# Search among crystals that contain aluminium for a chosen effective hole mass

Which of 10 crystals that contain aluminium has an effective hole mass of 0.354 mₑ, within 0.030 mₑ? The effective hole mass is calculated for one candidate at a time with PBEsol in VASP.

Earlier calculations provide these values of the band gap:

\begin{tabular}{lrr}
\hline
candidate & structure & band gap (eV) \\
\hline
Al3Ga2As3P2 & Imm2 & 1.28 \\
Al6GaSb7 & I-4m2 & 0.91 \\
AlIn2As2P & P3m1 & 0.47 \\
Al6Sb2As3P & C2 & 0.97 \\
ZnAlNO & Pmc2\_1 & 1.92 \\
Al3InSb2AsP & Cm & 0.71 \\
Al3Cu2AgO6 & C2/m & 1.73 \\
Sc6AlGaN8 & P3m1 & 0.80 \\
Al2Ga5InP8 & I-4 & 1.49 \\
Al12BiSb2As3P6 & P1 & 0.51 \\
\hline
\end{tabular}

The choice is guided by earlier results for crystals that contain aluminium. In these, a larger band gap mostly comes with a larger effective hole mass.

Starting with AlIn2As2P gives 0.105 mₑ.

The result is below the target. The next candidate should have a larger band gap. Sc6AlGaN8, at 0.80 eV, gives 0.359 mₑ.

This crystal is the match. The search took two runs.